### A target density among crystals of space group P6_3/mcm

The target is a density of 2.71 g/cm³, with a tolerance of 0.06 g/cm³, among 9 crystals of space group P6_3/mcm. Each candidate is calculated in turn with PBEsol in VASP 6.6.1.

The following table lists the known mean atomic mass of each candidate.

| candidate | mean atomic mass (u) |
|---|---|
| Zr5SiSn3 | 93.37 |
| La5Sb3 | 132.48 |
| Nb5C6 | 48.78 |
| Na2CO3 | 17.66 |
| Nb5Si3 | 68.60 |
| Zr5Ge3 | 84.25 |
| Nb5P6 | 59.12 |
| Mn5Si3 | 44.87 |
| CuAu2Sn3 | 135.60 |

Guided by earlier results for crystals of space group P6_3/mcm, the search assumes that a higher mean atomic mass mostly means a higher density.

First in line is Zr5Ge3, with a density of 7.25 g/cm³.

With the result too high, Na2CO3 follows, having a lower mean atomic mass of 17.66 u. It gives 2.70 g/cm³.

This crystal is the one that was looked for, found after two runs.